One of 11 crystals of space group Cm is to be found whose Debye temperature is 757.0 K, to within 20.0 K. PET-MAD-S 1.6 calculations in UPET 0.3.1 treat one candidate at a time. The mean nearest-neighbour distance of each candidate is known from earlier calculations and listed below.

| candidate | mean nearest-neighbour distance (Å) |
|---|---|
| Si9Ge | 2.36 |
| Ta2Nb4AsP5 | 2.54 |
| Mg10Al3In | 2.87 |
| TaNbAsN | 2.35 |
| In6Sb5As | 2.77 |
| Sr2Pb2Bi3Cl3 | 3.04 |
| WMoSbP3 | 2.40 |
| Al3Ga2InP5N | 2.23 |
| In6SbAs3P2 | 2.61 |
| Si5GePbC5 | 1.96 |
| Zr3Ti3C2N4 | 2.19 |

In earlier results for crystals of space group Cm, mean nearest-neighbour distances and Debye temperatures mostly move in opposite directions. A larger mean nearest-neighbour distance thus suggests a lower Debye temperature. The search starts with Mg10Al3In, which gives 379.1 K. The result is below the target. A smaller mean nearest-neighbour distance is needed, so Zr3Ti3C2N4 (2.19 Å) comes next and gives 759.1 K. The target of 757.0 K is met by Zr3Ti3C2N4, at 759.1 K.